# Finding a crystal with a given formation energy among crystals that contain zirconium

We look for a crystal among 11 crystals that contain zirconium whose formation energy is -3.351 eV/atom, to within 0.100 eV/atom. Candidates are calculated one by one with PBEsol in VASP.

The table below lists the volume per atom of each candidate, taken from earlier calculations.

```
candidate,structure,volume per atom (Å³)
ZrHfTiO6,Imm2,10.19
ZrHfN2F2,P-4m2,11.23
Zr3O,P6_322,17.43
ZrGe2SnO6,R3m,13.97
ZrFe2Si2,I4/mmm,13.43
Zr4Sn2CN,P-3m1,17.23
Zr5HfC2N4,Pm,12.05
ZrTi2Si2,I4/mmm,16.29
BaSr2ZrTi2O9,P-3m1,12.77
Zr3Pd5,P4/mmm,17.13
ZrTaC2,P4/nmm,11.78
```

Among crystals that contain zirconium, a larger volume per atom has mostly gone with a higher formation energy in earlier results. We use this to pick the next candidate.

For the first candidate, ZrTi2Si2, the formation energy comes out as -0.738 eV/atom. The result lies above the target, so the search moves to a smaller volume per atom. ZrHfTiO6, at 10.19 Å³, gives -3.325 eV/atom. This crystal meets the target of -3.351 eV/atom, and the search stops after two runs.